## The minimum optical phonon frequency across crystals of space group Cm and the search for a chosen value

The question addressed here is which of 11 crystals of space group Cm has a minimum optical phonon frequency of 136 cm⁻¹, within 4 cm⁻¹. The minimum optical phonon frequency is calculated with PET-OMat-S in UPET for one candidate at a time.

The table below gives the bulk modulus of the candidates, taken from earlier calculations.

```
candidate	bulk modulus (GPa)
Ta5WC2N4	302
AlIn2As2P	57
Si8GeSn3	54
Ga3In2SbAs4	51
AlGa4As5	61
In5AsP3N	62
Al2GaInSb4	44
Mg3Cd3SeS5	52
Nb3Co6CuW3	219
YSc2AlIn2N6	126
FeCo3Ni	170
```

For crystals of space group Cm, earlier results indicate that a higher bulk modulus mostly comes with a higher minimum optical phonon frequency. This relation is used to direct the search.

For the first candidate, Si8GeSn3, the result is 22 cm⁻¹.

The result lies below the target, so the next candidate should have a higher bulk modulus. This is Ta5WC2N4, whose bulk modulus is 302 GPa, and it yields 133 cm⁻¹.

It follows that this is the crystal being looked for, found after two runs.